For ZrSnO4 (Cmmm), the biaxial strain in the (010) plane giving a mean nearest-neighbour distance of 2.0617 Å within 0.0030 Å is sought through PBEsol calculations in Quantum ESPRESSO. Within this study, simulations are restricted to -3, -2, -1 and 0 %.

Initially, at 0 %, the value is 2.0783 Å.

At this stage the result is too high. It is known that stretching a crystal usually moves its atoms apart. The search therefore moves to -1 %, which yields 2.0606 Å.

The result agrees with the target of 2.0617 Å within the tolerance, and the search is complete.